Using PET-OMAD-S in UPET 0.3.1, we look for the strain along [0001] under uniaxial stress that brings the volume per atom of ZnBeS2 (P3m1) to 16.880 Å³, within 0.010 Å³. Any answer must be taken from the settings that can actually be run, which are 0, +1, +2 and +3 %.

A first calculation at 0 % yields 16.687 Å³. The current value is too low. It is known that stretching a crystal usually gives it more volume, so +1 % is the sensible next step. The run at +1 % gives 16.787 Å³.

A straight line through the last two runs reaches the target at about +1.9 %. The nearest available setting is +2 %, which gives 16.885 Å³. This meets the target of 16.880 Å³ within the tolerance, so no further runs are needed.